## Finding the number of layers at which WTe2 (P6_3/mmc) reaches a target minimum direct gap

For WTe2 (P6_3/mmc), which number of layers brings the minimum direct gap to 1.11 eV? We accept a result within 0.01 eV. Calculations are done with PBE, using PySCF. The atomic positions and cells were first relaxed with rev-vdW-DF2. Runs are possible only at 1, 2, 3 and 4 layers.

The search begins at 4 layers, where the value is 1.02 eV. As the first run was made at an end of the range and fell short, there is just one direction left to explore. Trying 2 layers gives 1.06 eV. The last step went the right way, but not far enough. So we go further, to 1 layer. This gives 1.11 eV. This is within the tolerance. The search ends after three runs.